At which biaxial strain in the plane normal to [001] would the volume per atom of GaCuSe2 (chalcopyrite) come to 22.64 Å³, within 0.03 Å³? This was determined by PBE calculations in the unnamed plane-wave code. Only the settings -0.62, 0, +0.67 and +2.01 % were available for the runs.

At -0.62 %, the first run gave 22.52 Å³. The current value was too low, and stretching a crystal usually gives it more volume. Accordingly, +0.67 % was chosen as the next setting. Its run gave 22.77 Å³.

A linear estimate from the last two runs put the target at about 0.00 %, so the next run was made at the nearest available setting, 0 %. It gave 22.65 Å³. The result lay close enough to the target of 22.64 Å³, so the search stopped here.